# Search among crystals of space group Fm-3m for a chosen formation energy

The question here is which of 10 crystals of space group Fm-3m has a formation energy of -2.4268 eV/atom, within 0.1000 eV/atom. The formation energy was calculated with r2SCAN in VASP, for one candidate at a time.

Below, the candidates are listed together with their volume per atom from earlier calculations.

```
candidate  volume per atom (Å³)
Rb2PtCl6                  27.49
Rb2KAsF6                  18.68
Cs2PbCl6                  32.55
CoPt7                     14.93
SrTi2PbO6                 12.11
AgPb3                     27.83
CoSnF6                    15.80
Li6VBr8                   21.63
KYSn2O6                   13.06
Ba2InSbO6                 14.27
```

For crystals of space group Fm-3m, earlier results indicate that the formation energy is mostly higher where the volume per atom is larger. The choice of candidates follows this trend.

1. A first calculation for Rb2PtCl6 gives -1.4767 eV/atom.
2. This is above the target, so we turned to Li6VBr8, whose volume per atom of 21.63 Å³ is smaller. Its result is -1.7635 eV/atom.
3. Too high a value calls for a smaller volume per atom. The next candidate is CoSnF6, at 15.80 Å³, and it gives -2.4626 eV/atom.

With this result, the crystal is identified after three runs.